At what isotropic strain does MgSe (rock salt) reach a volume per atom of 20.5 Å³, within 0.1 Å³? I addressed this with a series of PBEsol calculations in the unnamed code. Calculations can be carried out only at the following settings: -3, -2.5, -2, -1.5, -1, -0.5, 0, +0.5, +1, +1.5, +2, +2.5 and +3 %.

My first run used 0 % and gave a value of 20.2 Å³. The value obtained so far was too low. Since a stretched lattice has more volume per atom, I chose +0.5 % as the next setting, which gave 20.5 Å³. With this value inside the tolerance, I stopped the search after two runs in total.